The task is to find the thickness of a film with (100) faces at which RuB2 (Pmmn) has a mean nearest-neighbour distance of 1.8507 Å, within 0.0020 Å, using r2SCAN calculations in the unnamed code. The calculations can only be run at a fixed set of settings: 5.7, 7.1, 8.6 and 10 Å.

At 8.6 Å, the starting point, the result is 1.8843 Å. That is too high, and one run does not show which way to go, so a second run is made at 5.7 Å. It gives 1.8505 Å. This lands close enough to the target of 1.8507 Å, and the search stops there.